This search looked for a crystal among 9 crystals that contain arsenic whose minimum optical phonon frequency came to 59.54 cm⁻¹ within 2.00 cm⁻¹, calculating each candidate in turn with PET-OMat-S in UPET.

The bulk modulus of each candidate was known from earlier calculations and is listed in the table below.

```json
[
  {"candidate": "Al7As2P3N2", "structure": "Imm2", "bulk modulus (GPa)": 93.6},
  {"candidate": "Al2GaIn2As5", "structure": "Imm2", "bulk modulus (GPa)": 57.4},
  {"candidate": "CeAg2As2", "structure": "P-3m1", "bulk modulus (GPa)": 75.2},
  {"candidate": "AlGa2SbAs2", "structure": "I-4m2", "bulk modulus (GPa)": 55.8},
  {"candidate": "Ca2AlCd2As", "structure": "P-6", "bulk modulus (GPa)": 44.8},
  {"candidate": "CaMgAsBr", "structure": "Pmm2", "bulk modulus (GPa)": 23.4},
  {"candidate": "GdYAs2", "structure": "R-3m", "bulk modulus (GPa)": 69.9},
  {"candidate": "TaNb3Sb2As2", "structure": "Cm", "bulk modulus (GPa)": 145.3},
  {"candidate": "Ga2In2Sb3As", "structure": "R3m", "bulk modulus (GPa)": 42.2}
]
```

For crystals that contain arsenic, earlier results showed that the minimum optical phonon frequency was mostly higher where the bulk modulus was higher. The search made use of this.

The search started with Al7As2P3N2, for which the result was 69.78 cm⁻¹. This was too high, so a crystal with a lower bulk modulus came next: CeAg2As2, with 75.2 GPa. It gave 69.61 cm⁻¹. A result that high called for a lower bulk modulus. The next candidate, AlGa2SbAs2, with a bulk modulus of 55.8 GPa, gave 59.67 cm⁻¹. This crystal was the one sought, and no further candidates were examined.